To settle which biaxial strain in the (0001) plane yields a density of 3.28 g/cm³ for Si7Ge3 (R3m), within 0.01 g/cm³, a series of PBEsol calculations was run in VASP 6.6.1. Because runs can only be performed at -1, 0, +1 and +2 %, the question comes down to choosing among these settings.

At 0 %, the opening run comes out at 3.31 g/cm³.

It is known that stretching a crystal usually lowers its density. Since the value found so far is too high, the search shifts accordingly to +1 %, where the result is 3.26 g/cm³. No available setting delivers the target of 3.28 g/cm³ within the tolerance. It lies between the results of the neighbouring settings 0 % and +1 %, of which +1 % is closer at 3.26 g/cm³. Drawing a straight line between those two results suggests the target would be met at around +0.6 %.